The question addressed here is which of 8 lead-doped crystals that contain nickel reaches a substitution energy of 0.691 eV, with a tolerance of 0.100 eV. It is answered by calculating the substitution energy with PET-OMAD-S in UPET 0.3.1, candidate by candidate. For each candidate, the change in volume per atom is available from earlier work and appears in the table below.

```
candidate  crystal structure                                                             defect  change in volume (%)
NiPdSiGe                  Pm                                         Pb-doped, cell of 32 atoms                  2.50
Al3CoNiRu               P3m1                                         Pb-doped, cell of 36 atoms                  2.57
In3Ni2                 P-3m1                                         Pb-doped, cell of 30 atoms                  0.85
InNi                  P6/mmm                                         Pb-doped, cell of 36 atoms                  0.40
AlNi               CsCl type                                         Pb-doped, cell of 32 atoms                  2.92
NiSb2                   Pnnm                                         Pb-doped, cell of 24 atoms                  0.69
AlNiCuAg               F-43m                                         Pb-doped, cell of 32 atoms                  2.67
LuNiBi                 I-4m2  Pb-doped, −1% biaxial strain in the (001) plane, cell of 24 atoms                 -0.07
```

Previous results for lead-doped crystals that contain nickel suggest that the substitution energy is mostly higher when the change in volume per atom is larger, and the candidates are chosen accordingly.

For the first candidate, Pb-doped LuNiBi, the calculation yields 0.430 eV.

With the value too low, Pb-doped InNi is chosen next for its larger change in volume per atom of 0.40 %. The calculation returns 0.521 eV.

This lies below the target. With its larger change in volume per atom of 0.69 %, Pb-doped NiSb2 is calculated next and gives 0.437 eV.

The calculation for Pb-doped NiSb2 does not follow the rule of thumb, as the result moves away from the target. Other factors besides the change in volume per atom therefore play a part, and further candidates are examined. With the value too low, Pb-doped In3Ni2 is chosen next for its larger change in volume per atom of 0.85 %. The calculation returns 0.726 eV.

The deviation from the target is within the tolerance, which identifies this crystal as the one sought.